**Pressure as a means of setting the mean nearest-neighbour distance of CoNiPt2Si2 (R3m)**

The aim is to determine the pressure for which CoNiPt2Si2 (R3m) attains a mean nearest-neighbour distance of 2.245 Å, within a tolerance of 0.003 Å. The calculations are carried out in VASP with PBEsol. Calculations are available only at the following settings: 0, 5, 10 and 20 GPa.

A first calculation at 0 GPa returns 2.282 Å.
So far the result is too high. It is known that pressure usually brings the atoms closer together. The search therefore moves to 10 GPa, which yields 2.246 Å.
The deviation from the target is within the tolerance, and the search stops here.